Question for this entry: at which strain along [100] under uniaxial stress does the mean nearest-neighbour distance of RuSn2 (I4/mcm) come to 2.761 Å (within 0.001 Å)? I answer it with PBEsol runs in VASP. The settings open to me are -2.4, -1.6, -0.8 and 0 %, and nothing else.

Starting at -0.8 %, I get 2.768 Å. Result is too high. From physics, stretching a crystal usually moves its atoms apart. Next I ran -1.6 %, and it gave 2.761 Å. Good enough: the result is within tolerance, and I made two runs in total.